Among 12 crystals that contain oxygen, I am looking for one with a shear modulus of 20 GPa, within 2 GPa. I calculate the shear modulus one candidate at a time with MACE-MPA-0+D3(BJ) in MACE 0.3.16.

Before choosing, I collected the formation energy of each candidate from earlier calculations, as shown in the following table.

| candidate | structure | formation energy (eV/atom) |
|---|---|---|
| Sc2ZnO4 | spinel | -3.12 |
| LuAl2GaO6 | Cm | -3.06 |
| BaCaO4 | P2_1/c | -2.13 |
| Li4Nb4SO7 | Cm | -2.28 |
| Ba2BiSbO6 | Fm-3m | -2.29 |
| Al2CdSiO6 | P-3m1 | -2.41 |
| La2Si2O7 | Fd-3m | -3.14 |
| RbBH8O7 | P-1 | -1.43 |
| La5YO9 | P3m1 | -3.68 |
| Cs2Ag2SiGeO6 | C2 | -1.69 |
| ScBiSeO2 | I4mm | -2.10 |
| Zr3Hf3SN6O2 | Cm | -2.07 |

For crystals that contain oxygen, the shear modulus is mostly lower where the formation energy is higher, according to earlier results. This guided my choice.

Starting with La5YO9, I get 34 GPa for the shear modulus. Since the result is too high, I moved to La2Si2O7, whose formation energy is higher at -3.14 eV/atom. The result is 104 GPa. The rule of thumb failed for La2Si2O7, whose result moved away from the target. The formation energy alone does not settle it, so the search continues. Since the result is too high, I moved to RbBH8O7, whose formation energy is higher at -1.43 eV/atom. The result is 9 GPa. Drawing a straight line through the two latest results suggests a formation energy of roughly -1.63 eV/atom. The closest remaining crystal is Cs2Ag2SiGeO6, at -1.69 eV/atom, which yields 20 GPa. This is the crystal I was looking for, so the search ends after four runs.